Among 11 films with (010) faces, the aim is to find one with an ionisation energy of 5.284 eV, within 0.070 eV, by calculating the ionisation energy with PBE+D3(BJ) in CP2K 2026.2 for one candidate after another. Before these calculations, the structures were relaxed with another method, PBEsol.

Values of the band gap for all candidates are available from earlier calculations and appear below.

\begin{tabular}{lrrr}
\hline
candidate & crystal structure & film & band gap (eV) \\
\hline
AlGaS3(010) & Cm & 5.4 Å & 1.72 \\
Zn2SeS(010) & Pmc2\_1 & 13.4 Å & 1.77 \\
SnSiO4(010) & Cmmm & 9.7 Å & 1.37 \\
Si2GeN4(010) & P2\_1/m & 4.4 Å & 0.67 \\
Al2GaInN4(010) & Cm & 4.8 Å & 1.08 \\
Na3AlGeSe(010) & Ima2 & 13.8 Å & 0.47 \\
Ge5Sn(010) & Imm2 & 6.2 Å, H-capped & 0.59 \\
AlGaInP3(010) & Imm2 & 4.0 Å & 1.73 \\
Al2InP3(010) & Imm2 & 17.8 Å & 1.03 \\
Hg5Te4Se(010) & Cm & 6.8 Å & 0.88 \\
Ga3AsP2(010) & Cm & 17.5 Å & 1.01 \\
\hline
\end{tabular}

Among films with (010) faces, a larger band gap has mostly gone with a higher ionisation energy in earlier results, and this guides the search.

First comes AlGaInP3(010), with an ionisation energy of 5.555 eV. Since the result is too high, the next candidate has a smaller band gap. This is AlGaS3(010), at 1.72 eV, and it gives 5.739 eV. For AlGaS3(010), the result moved away from the target, against the rule of thumb, so the band gap is evidently not all that counts. The search goes on. With the result above the target, Al2GaInN4(010) is chosen for its smaller band gap of 1.08 eV. It gives 5.269 eV. The crystal thus meets the target within the tolerance, and the search ended.